At which pressure does AlCuAg (P3m1) attain a volume per atom of 14.1 Å³, within 0.1 Å³? The question was addressed by a series of r2SCAN calculations in the unnamed code. No settings other than 0, 3, 6 and 9 GPa are accessible in the calculations.

The search was started at 0 GPa, where a value of 14.8 Å³ was obtained. As the result is too high and pressure lowers the volume per atom, the search was moved accordingly. With 3 GPa, 14.4 Å³ was obtained.

Joining the last two results by a straight line puts the target at roughly 5.3 GPa. At 6 GPa, the nearest available setting, the result was 14.1 Å³. This lies within the tolerance, and the search was completed.